The aim of this series of runs is to find the pressure at which the lattice parameter c of LaYGa2O6 (P4/mmm) reaches 3.7833 Å, within 0.0030 Å. Each run is an LDA calculation in CP2K. Calculations in this data set can be run only at 0, 3, 6 and 12 GPa, and no intermediate settings are available.

A first calculation at 0 GPa returns 3.8003 Å. The value so far was too high, and since pressure usually shortens the lattice parameters, the search moved to 3 GPa, which gave 3.7829 Å. That result lies close enough to the target of 3.7833 Å, and no further runs were needed. Between the runs, exactly 3.7833 Å would correspond to about 2.93 GPa, as estimated by interpolation.